For GeO2 (rutile), the pressure is sought that gives a band gap of 2.04 eV, with a tolerance of 0.02 eV. All runs use LDA in Quantum ESPRESSO. Calculations can be carried out at the following settings only: 0, 2, 4 and 8 GPa.

Starting at 0 GPa, the calculation yields 1.88 eV. Since the result at the extreme setting was already too low, the search continues on the one remaining side with 2 GPa, which gives 1.98 eV. On a linear estimate the target lies at about 3.2 GPa. Of the settings available, 4 GPa is nearest. It gives 2.08 eV. At this point the search stops without success. The results for the adjacent settings 2 GPa and 4 GPa lie on either side of the target of 2.04 eV, but neither is within the tolerance. Setting 4 GPa is the closer, with 2.08 eV. Drawing a straight line between the two results gives about 3.2 GPa for the target.